Effect of pressure on the lattice parameter c of Ba2CuSe3 (P-6)

Target: a lattice parameter c of 4.3953 Å for Ba2CuSe3 (P-6), within 0.0200 Å. Setting varied: pressure. Method: r2SCAN in the unnamed code. Only the settings 0, 1.5, 3 and 4.5 GPa can be used here, so any value in between has to be judged from these runs.

Starting at 0 GPa, we obtain 4.8446 Å. The current value is too high, and pressure usually shortens the lattice parameters. This points to 1.5 GPa as the next setting. The run gives 4.6873 Å. From a linear estimate through the last two points, the target should be reached at roughly 4.3 GPa. Running at the nearest setting, 4.5 GPa, gives 4.4062 Å. This falls inside the tolerance, so no further runs are needed. In total the search took three runs.